Finding the right pressure for the c-axis lattice thermal conductivity at 300 K of SiC (wurtzite)

Our aim was to tune the pressure until the c-axis lattice thermal conductivity at 300 K of SiC (wurtzite) came within 5.00 W/(m K) of 493.59 W/(m K). All runs were done in VASP with PBEsol. The calculations could be done at 0, 1.5, 3 and 6 GPa only.

The run at 0 GPa comes out at 441.59 W/(m K). The value from the first run, at the extreme setting, was too low. With only one direction left to go, we moved on to 1.5 GPa. This run gave 466.49 W/(m K).

A linear estimate based on the last two runs gives about 3.1 GPa. We ran 3 GPa, as close to that as possible, and obtained 492.24 W/(m K). This meets the target of 493.59 W/(m K) within the tolerance, which ends the search.